We look among 13 films that contain sulfur for an electron affinity of 3.91 eV, within 0.08 eV. The electron affinity is computed for a single candidate at a time, using PBE in GPAW. These calculations start from structures that were already relaxed with r2SCAN. Earlier calculations supply one number per candidate: its band gap. The table gives these numbers.

```
candidate       crystal structure    film  band gap (eV)
CsCrS2(11-20)                R-3m   7.3 Å            0.2
BaS(11-20)              NiAs type   6.6 Å            1.5
Pb2SeS(11-20)                R-3m   4.3 Å            1.6
ZnS(001)                 P4_2/mnm   7.6 Å            2.7
PbS(11-20)                 P6_3mc   8.2 Å            1.1
CdHgS2(100)                Pca2_1   3.6 Å            1.4
K2S(111)             antifluorite  17.0 Å            1.9
SnSeS(110)                   Imma  10.6 Å            0.6
MgPbS2(010)                  Pmmn  11.4 Å            1.6
GeSnSeS(11-20)                R3m   6.0 Å            0.9
CdHgTeS(11-20)               P3m1   8.7 Å            1.2
NaYS2(11-20)                 R-3m   3.9 Å            3.1
CuInS2(110)                 I-42d   9.7 Å            0.7
```

Earlier results give a useful hint, at least for films that contain sulfur. The band gaps and electron affinities mostly move in opposite directions. So a candidate with a larger band gap likely has a smaller electron affinity.

First up is CuInS2(110), with an electron affinity of 4.42 eV. Too high. PbS(11-20) has a larger band gap, namely 1.1 eV, so it comes next. It gives 3.48 eV. A linear estimate points to a band gap near 0.9 eV. The nearest remaining candidate is GeSnSeS(11-20), with 0.9 eV. Its result is 3.91 eV. So the search has found its crystal. It took three runs.